A band gap of 4.3 eV, within 0.1 eV, is targeted for GeN2 (Pa-3) by varying the pressure. All runs were made in VASP 6.6.1 with DD-r2SCANH. Structural relaxation was done separately with r2SCAN, and the relaxed structures were used as input. Runs can only be performed at the following settings: 0, 5, 10, 15 and 20 GPa.

The initial run was done at 0 GPa and yields 4.1 eV.

The first run was made at an extreme of the available settings, and its result was too low. Only settings on one side therefore remain, so 5 GPa was tried next. This gave 4.3 eV.

That lies within the tolerance, and no further runs were needed.